Matching a target volume per atom in KLiTa2O6 (R3) by varying the pressure

For KLiTa2O6 (R3), a volume per atom of 11.741 Å³ is wanted, within 0.060 Å³. The pressure that gives it is found from MACE-MPA-0 calculations in MACE. The runs are limited to 0, 3, 6 and 9 GPa.

The starting point is 6 GPa. There, 12.016 Å³ is found. 9 GPa is chosen next. The reason is that the current value is too high and pressure lowers the volume per atom. The run at 9 GPa gives 11.708 Å³. This is within the tolerance, and the search ends.